# Finding the isotropic strain at which PtSe2 (CdI2 type) reaches a given shortest interatomic distance

The task is to find the isotropic strain at which PtSe2 (CdI2 type) has a shortest interatomic distance of 2.486 Å, within 0.003 Å. For this, calculations are made with PBE+D3(BJ) in the unnamed code. The choice of settings is limited, since a run can be set up only at -3, -2.5, -2, -1.5, -0.5, 0, +0.5, +1, +1.5, +2.5 and +3 %.

The search is started at 0 %, where 2.526 Å is obtained. A value that is too high has been obtained. As stretching the lattice lengthens the bonds, the next run is made at −2 %. This run yields 2.501 Å. The next setting is found with a straight line through the last two runs, which meets the target at about −3.20 %. At −3 %, the nearest setting available, a value of 2.487 Å is obtained. The difference from the target, 2.486 Å, is now within the tolerance, so the search can be ended.